Among 10 crystals that contain indium, a crystal with a shear modulus of 55 GPa within 1 GPa is sought. The shear modulus is calculated for one candidate at a time, with PBEsol in Quantum ESPRESSO. Listed below is the formation energy of every candidate, as known from earlier calculations.

| candidate | structure | formation energy (eV/atom) |
|---|---|---|
| AlIn2As3 | P-3m1 | -0.11 |
| HfInAg2 | Heusler | -0.10 |
| In2AsP | P-4m2 | -0.20 |
| In2AsP | P3m1 | -0.19 |
| HfInPd2 | Heusler | -0.73 |
| Ga2In4As3P3 | P3m1 | -0.22 |
| YAl2InN4 | P-42m | -1.02 |
| Ti3InN | Pm-3m | -1.00 |
| InNi | P6/mmm | -0.21 |
| TiInAu | half-Heusler | -0.31 |

The choice is guided by earlier results for crystals that contain indium, in which a higher formation energy mostly came with a lower shear modulus. Calculation of the first candidate, Ti3InN, yields 35 GPa. As the last value lies below the target, YAl2InN4, with a lower formation energy of -1.02 eV/atom, follows. It yields 55 GPa. This result is close enough to 55 GPa, and the crystal is taken as the one sought. In total, two runs were made.